## Tuning the strain normal to the plane of FeCoNi2 (Pmma) by biaxial strain in the (001) plane

The target is a strain normal to the plane of -0.9 % for FeCoNi2 (Pmma), with an accepted deviation of 0.1 %. The required biaxial strain in the (001) plane is found from a series of PBEsol calculations in VASP. The available settings are limited to -1.6, -0.8, +0.8 and +1.6 %, and no runs are possible at other values.

A first calculation at +0.8 % yields -0.5 %. The next setting is +1.6 %, since the value so far is too high and a crystal that is stretched in a plane usually gets thinner across it. The run with +1.6 % returns -1.0 %. This result is accepted as within the tolerance, and the search is concluded.